Calculations with GLLB-SC in GPAW are used to find the pressure at which Sc4Ga3BN8 (Pm) has a minimum direct gap of 3.664 eV. A deviation of up to 0.020 eV is accepted. Relaxation of the structures was done earlier, using PBE. Runs can only be done at 0, 1.5, 3 and 6 GPa.

The first run, at 6 GPa, gives 3.968 eV. The result of the first run, taken at an end of the available settings, is too high. This leaves the settings on one side only. With 3 GPa, the calculation gives 3.860 eV. The value moved toward the target without reaching it. The next run is further along, at 0 GPa, and gives 3.662 eV. That lies within the tolerance around the target of 3.664 eV. The search stops here.